### Going through crystals that contain niobium to match an electronic permittivity

Here we have 10 crystals that contain niobium, and we want the one whose electronic permittivity is 4.54, give or take 0.07. The electronic permittivity of each candidate gets calculated with r2SCAN in the unnamed code, one after the other. Earlier calculations have the minimum direct gap for all the candidates, listed below.

| candidate | structure | minimum direct gap (eV) |
|---|---|---|
| KNbO3 | P4mm | 2.902 |
| Nb2O5 | Pbam | 3.061 |
| LuNbSiGeO8 | I-4m2 | 3.481 |
| LaNbS4 | I4_1/a | 1.583 |
| NbSbO4 | Pnna | 3.035 |
| CsKNb2O6 | R3m | 3.265 |
| La3NbO7 | Pnma | 3.465 |
| Cs3NbO8 | I-42m | 3.540 |
| LiNbO3 | P4mm | 3.132 |
| NbAl2SbO8 | Cm | 3.970 |

Because earlier results for crystals that contain niobium show a larger minimum direct gap mostly paired with a lower electronic permittivity, the minimum direct gap guides which candidate to try.

The first candidate is LuNbSiGeO8, and it gives 4.35. This undershoots. The search turns to CsKNb2O6, whose minimum direct gap is smaller at 3.265 eV. The result is 4.58. So the search is over, since this crystal is the one being looked for.